Among 10 crystals of four elements, one is to be found whose estimated Vickers hardness equals 3.85 GPa within a tolerance of 0.40 GPa. The candidates are calculated one after another, with SevenNet-l3i5 in SevenNet.

The mean nearest-neighbour distance of each candidate is known from earlier calculations and is listed in the table below.

```
candidate,mean nearest-neighbour distance (Å)
Al5GaSb5As (Pm),2.6341
AlGaInN3 (P2_1),1.9606
Al2In2As3P (Amm2),2.5004
Al5GaPN5 (Cm),1.9452
AlGa3In2N6 (P3m1),1.9813
Al2GaInSb4 (R3m),2.7102
Ga4Sb2AsP (R3m),2.5046
In4SbAsP2 (Pmm2),2.6505
AlGa4SbP4 (Cm),2.4050
SiGeSnN4 (P2_1/m),1.8234
```

For crystals of four elements, earlier results indicate that the estimated Vickers hardness is mostly lower where the mean nearest-neighbour distance is larger. This trend is used in choosing the next candidate.

1. The first candidate chosen is SiGeSnN4. Its estimated Vickers hardness is calculated as 8.38 GPa.
2. Since the result exceeds the target, the next candidate should have a larger mean nearest-neighbour distance. AlGa4SbP4 is chosen (2.4050 Å), and 5.44 GPa is obtained.
3. The value lies above the target. A candidate with a larger mean nearest-neighbour distance is therefore needed, and Al2In2As3P, with 2.5004 Å, is calculated, giving 4.37 GPa.
4. If the last two results are joined by a straight line, the target corresponds to a mean nearest-neighbour distance of roughly 2.5468 Å. Among those not yet calculated, Ga4Sb2AsP (2.5046 Å) is nearest, and the result is 3.75 GPa.

The search is concluded here, as this crystal gives the required value.